Which biaxial strain in the (111) plane gives MgO (rock salt) the wanted band gap

For MgO (rock salt), the biaxial strain in the (111) plane giving a band gap of 5.709 eV within 0.040 eV is sought by calculation (HSE06@PBE, GPAW 26.7.0). Structures: relaxed with PBE before these calculations. The calculations can be done at -2.4, -1.2, 0, +1.2 and +2.4 % and at no other settings.

At 0 % the first run gives 6.239 eV. Too high. One run does not show which way to go, so a second run at -1.2 %: 6.408 eV. Straight-line estimate: +3.8 %. Next run at the nearest available setting, +2.4 %. Result 5.694 eV. The target was 5.709 eV, and this result is within tolerance. Done.